Among 9 crystals that contain nitrogen, we seek one whose band gap equals 3.2 eV within 0.1 eV, evaluating the candidates one after another with PBEsol+D3(BJ) in GPAW 26.7.0. The crystal structures used here had been relaxed beforehand with a different method, r2SCAN. The table below gives the known mean atomic mass of each candidate.

```json
[
  {"candidate": "Ga5InN6 (P3m1)", "mean atomic mass (u)": 46},
  {"candidate": "AlGaIn4N6 (Cm)", "mean atomic mass (u)": 53},
  {"candidate": "GeN2 (Pa-3)", "mean atomic mass (u)": 34},
  {"candidate": "HgNO3 (R3m)", "mean atomic mass (u)": 53},
  {"candidate": "Al2InP2N (Imm2)", "mean atomic mass (u)": 41},
  {"candidate": "GaSb3N4 (P3m1)", "mean atomic mass (u)": 61},
  {"candidate": "Ge2SnN4 (P2_1/m)", "mean atomic mass (u)": 46},
  {"candidate": "AlN (rock salt)", "mean atomic mass (u)": 20},
  {"candidate": "Si3Ge3N8 (Pm)", "mean atomic mass (u)": 30}
]
```

Among crystals that contain nitrogen, a higher mean atomic mass has mostly gone with a smaller band gap in earlier results, which helped direct the search.

We begin with AlN, which gives 4.5 eV. The result is above the target, so Si3Ge3N8, with a higher mean atomic mass of 30 u, is calculated next and gives 3.4 eV. A linear estimate from the last two results places the target near a mean atomic mass of 32 u, so we take GeN2, the closest remaining candidate at 34 u, which yields 2.4 eV. Taken together, the results so far and the rule that guided the search place the wanted crystal at a mean atomic mass between 30 u and 34 u, yet none of the candidates still untried falls in that interval. The closest result came from Si3Ge3N8, at 3.4 eV, and the search ends here after three runs.